This entry tracks a search over biaxial strain in the (001) plane for Na2SO4 (Fddd). The target is a band gap of 5.22 eV within 0.02 eV, and each run uses AM05 in VASP. Relaxation of the structures was done separately, with r2SCAN, ahead of these runs. We can run at -1.5, 0, +1.5 and +3 %, with nothing in between.

At −1.5 %, the first calculation returns 5.55 eV.

With the starting run at the edge of the range and its value too high, all remaining candidates lie on one side. Result for +1.5 %: 5.33 eV.

A straight line through the last two runs reaches the target near +3.0 %. The nearest available setting is +3 %, which gives 5.22 eV.

That is within tolerance, so the search stops here.